For Sc2SiGeO7 (Cm), the biaxial strain in the (001) plane is sought at which the minimum direct gap amounts to 6.789 eV, with a tolerance of 0.009 eV. Calculations with HSE06 in the unnamed plane-wave code serve to find it. All calculations were performed on structures that had been relaxed with PBEsol beforehand. The settings open to calculation are restricted to -1.6, -0.8, 0, +0.8 and +1.6 %.

The search is begun at +0.8 %, where 6.643 eV is obtained. This falls short of the target, but one run alone does not reveal how the value responds to the setting. A second run at +1.6 % gives 6.598 eV. A straight line through the last two runs reaches the target at about −1.80 %. The nearest available setting is −1.6 %, which gives 6.784 eV. The deviation from the target of 6.789 eV is within the tolerance, so the search stops here, after three runs in all.